For In2FeS4 (spinel) I looked for the share of In replaced by Sc that gives a lattice parameter a of 10.562 Å, accepting a deviation of up to 0.009 Å. The calculations were done with PBE in GPAW. My runs are limited to 0, 25, 50, 75 and 100 %.

At 75 % the result is 10.544 Å. The result lies below the target. To see which way the value moves, I made a second run at 50 %. It comes out at 10.590 Å. No setting meets the target. The target of 10.562 Å lies between the results for 50 % and 75 %, which are neighbours, but neither is within tolerance. The closest is 75 % with 10.544 Å. A straight line between the two results reaches 10.562 Å at about 65 %.